The question was at which biaxial strain in the (0001) plane the strain normal to the plane of Si3Sn (P3m1) reached -0.536 %, within 0.080 %. It was answered with PET-OMAD-S calculations in UPET. Runs were available for -1.6, -0.8, +0.8 and +1.6 %, and only for these.

The search began at +1.6 %, which gave -0.785 %. -0.8 % was run next and gave 0.395 %. It lay on the side indicated by physics, since a crystal that is stretched in a plane usually gets thinner across it and the value so far had been too low.

A linear estimate from the last two runs put the target at about +1.09 %. The run was made at +0.8 %, the closest setting available, and gave -0.400 %. Neither +0.8 % nor +1.6 % gave a result within the tolerance, although the target of -0.536 % lay between their results and no available setting lay between them. The closest result was -0.400 %, for +0.8 %. A straight line between the two results reached the target at about +1.08 %.